This search looks for a crystal with an effective hole mass of 2.07 mₑ, within 0.02 mₑ, among 9 crystals that contain scandium. Each candidate is calculated separately with r2SCAN as implemented in VASP 6.6.1.

For each candidate, the minimum direct gap from earlier calculations is given in the following table.

| candidate | minimum direct gap (eV) |
|---|---|
| MgSc4ZnSe8 (F-43m) | 1.0 |
| Sc5GaN6 (P-6m2) | 1.9 |
| ScTaO4 (Cmmm) | 3.1 |
| Sc3GaN4 (P2_1/m) | 0.9 |
| Y2Sc5AlN8 (C222) | 0.6 |
| LaSc4InN6 (C2/m) | 1.8 |
| Sc2Ga3InN6 (P-3m1) | 2.2 |
| Sc3AlIn3N7 (Cm) | 1.8 |
| ScNiP (half-Heusler) | 1.4 |

Within crystals that contain scandium, earlier results associate a larger minimum direct gap mostly with a larger effective hole mass, which guides the choice.

The first candidate is Sc3AlIn3N7, with a calculated effective hole mass of 0.75 mₑ. Since the value falls short of the target, the search moves to a larger minimum direct gap and takes ScTaO4 (3.1 eV). Its result is 2.08 mₑ. This meets the target within the tolerance, and the crystal sought is thus identified.